Using VASP 6.6.1 with PBEsol, runs at several values of the strain along [001] under uniaxial stress are made until the uniaxial stress of ZrHf3N4 (C2/m) is within 0.70 GPa of −7.27 GPa. Runs are available only at the following settings: -2, -1, +1 and +2 %.

The first calculation is done at +1 % and comes out at 3.58 GPa. Going to −2 % is the natural next step, because the value is too high and more stretching needs more tensile stress. The run at −2 % gives −7.69 GPa. That is within the tolerance of the target, so the search ends after two runs in total. By interpolation between the runs, −7.27 GPa exactly corresponds to about −1.89 %.